For FeC5O5 (C2/c), the biaxial strain in the (100) plane giving a density of 1.978 g/cm³ within 0.006 g/cm³ is located with PET-MAD-S 1.6+D3(BJ) calculations in UPET 0.3.1. Runs are restricted to -2.4, -1.2, 0, +1.2 and +2.4 %, and no other settings can be used.

At 0 %, a value of 1.966 g/cm³ is obtained. It is known that stretching a crystal usually lowers its density. With the current value too low, −2.4 % was therefore chosen next, and 2.033 g/cm³ was obtained. A run at −1.2 %, between −2.4 % and 0 % where the target lies, yields 1.997 g/cm³. No setting meets the target. The target of 1.978 g/cm³ lies between the results for the neighbouring settings −1.2 % and 0 %, but neither result is within the tolerance. The closest is 0 %, with 1.966 g/cm³. A straight-line interpolation between the two reaches the target at about −0.5 %.